Which of 12 crystals of two elements has a linear thermal expansion coefficient at 300 K of 10.79 ×10⁻⁶/K, to within 0.50 ×10⁻⁶/K? To find out, the linear thermal expansion coefficient at 300 K is calculated for one candidate at a time with PET-OMAD-S in UPET.

Earlier calculations already give the Debye temperature of each candidate, as the table below shows.

```
candidate     structure  elastic Debye temperature (K)
Ni4W               I4/m                          419.7
FeSe2              Pa-3                          494.3
Ga2Pt      antifluorite                          209.4
PbSe          rock salt                          175.4
Ag2F          CdI2 type                          233.1
NbN              I4_1md                          705.7
CaSe          rock salt                          322.8
FeAs2              Pnnm                          466.1
CdS           NiAs type                          201.4
Ta2Co            I4/mcm                          288.6
LaAl2       cubic Laves                          301.1
NbNi3            I4/mmm                          472.1
```

For crystals of two elements, past results indicate that the Debye temperature and the linear thermal expansion coefficient at 300 K tend to move in opposite directions. A higher Debye temperature therefore points to a smaller linear thermal expansion coefficient at 300 K, which informs the next choice. For PbSe, the first crystal calculated, the linear thermal expansion coefficient at 300 K is 21.84 ×10⁻⁶/K. Too high, so we turn to a higher Debye temperature, choosing FeSe2 (494.3 K), which gives 10.61 ×10⁻⁶/K. This is the crystal being sought, so the search ends here.